Which of 13 crystals that contain tin has an effective hole mass of 1.4 mₑ, within 0.1 mₑ? We calculate the effective hole mass for one candidate at a time, with r2SCAN in the unnamed code. Earlier calculations supply one number per candidate: its band gap. The table gives these numbers.

| candidate | band gap (eV) |
|---|---|
| Zn2Sn2SbP3 (C2) | 0.7 |
| CeSnO4 (P4/nmm) | 1.3 |
| ZnSnSbP (Cc) | 0.5 |
| Zr2TiSnO8 (Pmma) | 2.4 |
| SnO2 (rutile) | 1.8 |
| SnC7 (P-43m) | 1.6 |
| SiGe2Sn3N8 (Cm) | 1.1 |
| Zr4TiSn3O16 (Pmm2) | 2.4 |
| Cd2SiSnP4 (I-4) | 1.6 |
| Ti2SnPbO6 (I4mm) | 1.4 |
| Zr4Ti3SnO16 (Pmm2) | 2.3 |
| Ge3Sn3N8 (Imm2) | 0.9 |
| Si4SnC5 (P3m1) | 1.1 |

The choice follows a trend seen in earlier results for crystals that contain tin. In these crystals, the effective hole mass mostly rises with the band gap. A larger band gap usually means a larger effective hole mass.

The search begins with ZnSnSbP. The calculation gives 0.1 mₑ.

Too low. Ti2SnPbO6 has a larger band gap, namely 1.4 eV, so it comes next. It gives 0.7 mₑ.

That is too low. So the next crystal should have a larger band gap. We pick SnO2, with 1.8 eV. It gives 1.4 mₑ.

That matches the target of 1.4 mₑ. The search ends here, after three runs.